## Choosing the strain along [100] under uniaxial stress for a desired mean nearest-neighbour distance in Al2GaAs2P (Cm)

The aim of this search is to find the strain along [100] under uniaxial stress at which the mean nearest-neighbour distance of Al2GaAs2P (Cm) reaches 2.432 Å, within 0.001 Å. The question is answered with PBE calculations in the unnamed plane-wave code. For this question, the available settings are 0, +1.2, +2.4 and +3.6 %. Runs at any setting in between cannot be made.

The search begins at 0 %, where the result is 2.420 Å.

So far the value is too low. Since stretching a crystal usually moves its atoms apart, the next setting should lie on the side that corrects this, and +2.4 % was chosen. It gave 2.432 Å.

This result lies close enough to the target, so no further runs are needed.